# Finding which of the crystals that contain oxygen reach a wanted band gap

Here 9 crystals that contain oxygen are screened for a band gap of 3.87 eV, within 0.20 eV. The band gap of each candidate is computed separately with EV93 in VASP 6.6.1. Structural relaxation preceded these calculations and was done with PBEsol.

Each candidate's mean atomic mass is already available. The values are given below.

\begin{tabular}{lr}
\hline
candidate & mean atomic mass (u) \\
\hline
Ta2O5 (Pmmn) & 63.1 \\
BaMn3O4 (Cmmm) & 45.8 \\
Gd2O3 (P-3m1) & 72.5 \\
BaCu3O4 (Cmmm) & 49.0 \\
Na2AlH4ClO4 (P4/nmm) & 14.7 \\
BaCo3O4 (Cmmm) & 47.3 \\
Na2ScH4ClO4 (P4/nmm) & 16.2 \\
Na2BH4ClO4 (P4/nmm) & 13.4 \\
BaFe3O4 (Cmmm) & 46.1 \\
\hline
\end{tabular}

Earlier results for crystals that contain oxygen point to a relation between mean atomic mass and band gap. A higher mean atomic mass mostly comes with a smaller band gap. The search is guided by this relation.

The first calculation is for Na2BH4ClO4. It yields a band gap of 5.61 eV. The result is above the target. The next candidate, Na2ScH4ClO4, has a higher mean atomic mass of 16.2 u and gives 5.35 eV. Since the result lies above the target, a crystal with a higher mean atomic mass is taken next: BaMn3O4, at 45.8 u, which gives 0.00 eV. The search closes here without a result. The rule that guided it, applied to the values obtained, calls for a mean atomic mass from 16.2 u to 45.8 u. No untried candidate lies in that range. Of the crystals computed, Na2ScH4ClO4 came closest, with 5.35 eV.